Among 14 crystals that contain nitrogen, we look for one with a band gap of 1.418 eV, to within 0.200 eV. Candidates are calculated one after another with SCAN in VASP. All calculations start from structures that had been relaxed with PBE. The table below lists the mean atomic mass of every candidate, known beforehand.

<table>
<tr><th>candidate</th><th>structure</th><th>mean atomic mass (u)</th></tr>
<tr><td>YAl3N4</td><td>C2/m</td><td>28.2</td></tr>
<tr><td>Al5Ga2InN8</td><td>P-42m</td><td>31.3</td></tr>
<tr><td>ScAl2GaIn2N6</td><td>Cm</td><td>40.2</td></tr>
<tr><td>Ca2Ru2N3F3</td><td>Fmm2</td><td>38.1</td></tr>
<tr><td>BiSbN2Cl2</td><td>Cmmm</td><td>71.6</td></tr>
<tr><td>V4Ga2PN</td><td>P-3m1</td><td>48.5</td></tr>
<tr><td>Al2In4P3N3</td><td>Cm</td><td>54.0</td></tr>
<tr><td>ScInN2</td><td>Cmmm</td><td>46.9</td></tr>
<tr><td>Ti2Ni2N3F3</td><td>R3</td><td>31.2</td></tr>
<tr><td>Au4BrN3Cl2</td><td>C2</td><td>98.1</td></tr>
<tr><td>Si3N4</td><td>I-43d</td><td>20.0</td></tr>
<tr><td>Ge2N2O</td><td>Cmc2_1</td><td>37.9</td></tr>
<tr><td>B2AsN</td><td>R3m</td><td>27.6</td></tr>
<tr><td>AlB2N3</td><td>I-4m2</td><td>15.1</td></tr>
</table>

The choice of candidate rests on a trend from earlier results for crystals that contain nitrogen. Those with a higher mean atomic mass mostly show a smaller band gap.

1. For the first candidate, ScAl2GaIn2N6, the result is 1.771 eV.
2. The result is too high. With a higher mean atomic mass of 46.9 u, ScInN2 is next and gives 1.356 eV.

The match is within the tolerance, so the search over crystals is complete.